We now use VASP 6.6.1 and MS2 to find out at what share of Si replaced by Sn the mean nearest-neighbour distance of SiO2 (P6_3/mmc) comes to 1.63 Å, allowing a tolerance of 0.01 Å. Runs are possible at 0, 25, 50, 75 and 100 %, and at no other settings in between or beyond these.

At 0 %, the first run comes out at 1.60 Å. Because the first run was already at an extreme setting and came out too low, only settings in the other direction remain. We therefore move to 50 %, which gives 1.66 Å. The last two runs define a straight line, which crosses the target near 25 %. The closest setting on offer is 25 %. It gives 1.63 Å. This lies within the tolerance, so the search is finished after three runs.

The table below lists every run described above, in the order in which they were carried out.

| share replaced (%) | mean nearest-neighbour distance (Å) |
|---|---|
| 0 | 1.60 |
| 50 | 1.66 |
| 25 | 1.63 |